The biaxial strain in the (001) plane is varied until the strain normal to the plane of KLaSn2O6 (I-42m) comes to 0.73 %, within 0.10 %. The runs use MACE-MPA-0 in MACE. The search is limited to the settings -2, -1, +1 and +2 %, since runs are possible there and nowhere else.

A first run at +2 % gives -1.29 %.

The current result is too low, and a crystal that is stretched in a plane usually gets thinner across it. The search therefore continues with -1 %, which gives 0.73 %.

This result is close enough to the target, so no further run is needed.